Choosing the biaxial strain in the (001) plane for a target mean nearest-neighbour distance in ZnSe (rock salt)

This section looks for the biaxial strain in the (001) plane that brings the mean nearest-neighbour distance of ZnSe (rock salt) to 2.623 Å within 0.007 Å. Each run is an mBEEF calculation in VASP. You can pick from 0, +1, +2 and +3 %, and no other settings are possible for the runs.

Starting at +3 %, we obtain 2.588 Å.

The first run used the setting at one end of the range, and its result was too low. That leaves only the settings on one side, so the next run uses +2 %, which gives 2.608 Å.

Fitting a straight line to the last two points gives about +1.2 %. The closest setting we can use is +1 %, with a result of 2.641 Å.

No available setting hits the target. The settings +1 % and +2 % are neighbours, and 2.623 Å falls between their results without either coming close enough. The best we have is +2 %, which gives 2.608 Å. Interpolating linearly between them, the target would be reached at about +1.5 %.